Finding the pressure that gives AuCl3 (P2_1/c) a chosen mean nearest-neighbour distance

Task: find the pressure that brings the mean nearest-neighbour distance of AuCl3 (P2_1/c) to 2.303 Å. The result may deviate by 0.001 Å. We compute with MACE-MPA-0+D3(BJ) in MACE. Only the following settings can be computed: 0, 2, 4 and 8 GPa.

First run: at 8 GPa, the value is 2.282 Å. The value so far is too low. We know that pressure usually brings the atoms closer together. The next setting is therefore 2 GPa. It gives 2.298 Å. The linear estimate from the last two runs is about 0.1 GPa. We run the nearest setting, 0 GPa. The result is 2.303 Å. This is within the tolerance. The search ends.